Tuning the density of Co2Rh (P-6m2) by strain along [0001] under uniaxial stress

At what strain along [0001] under uniaxial stress would the density of Co2Rh (P-6m2) reach 9.87 g/cm³, within 0.01 g/cm³? Calculations with PBE in VASP were used to find out. Only a fixed set of settings was available for the simulations: -2, -1, 0, +1 and +2 %.

A first calculation at 0 % yielded 9.99 g/cm³.
With the current value too high, the search drew on a basic fact: stretching a crystal usually lowers its density. Following it, the next run was made at +2 % and gave 9.87 g/cm³.
That was close enough to 9.87 g/cm³, and the search ended after two runs.